To identify which of 12 crystals of space group P-6m2 has an elastic constant C33 of 918.7 GPa, within 10.0 GPa, candidates are calculated singly with r2SCAN in the unnamed code.

The mean nearest-neighbour distance of each candidate is known from earlier calculations and is listed below.

```
candidate,mean nearest-neighbour distance (Å)
TaW2C3,2.202
TiAl2Rh,2.609
TiAl2Ag,2.794
SiSn,2.487
TaCo6W,2.460
Zr2HfNbN4,2.247
Mo2SbAs,2.601
TaNbP2,2.537
CuIr3,2.656
TaNb2P3,2.539
Ta2AsP,2.553
ZrVC2,2.134
```

In earlier results for crystals of space group P-6m2, the elastic constant C33 is mostly lower when the mean nearest-neighbour distance is larger. This relation is used to select the next candidate.

The calculation for CuIr3, chosen first, gives an elastic constant C33 of 474.2 GPa. This is below the target, so the next candidate has a smaller mean nearest-neighbour distance: TaW2C3, with a mean nearest-neighbour distance of 2.202 Å. It gives 912.8 GPa. The search ends here, since this crystal meets the target within the tolerance.